For WMoC (Pnc2), the volume per atom depends on strain along [100] under uniaxial stress. The aim is a value of 12.377 Å³, within 0.008 Å³. The calculations are done with PBEsol in VASP. The settings at which a calculation may be performed are restricted to 0, +1, +2 and +3 %.

The search begins at 0 %. There the value is 12.272 Å³. So far the result was too low. It is known that stretching a crystal usually gives it more volume. That pointed to +2 % as the next setting. The run gave 12.377 Å³. The target is met within the tolerance. That ends the search after two runs.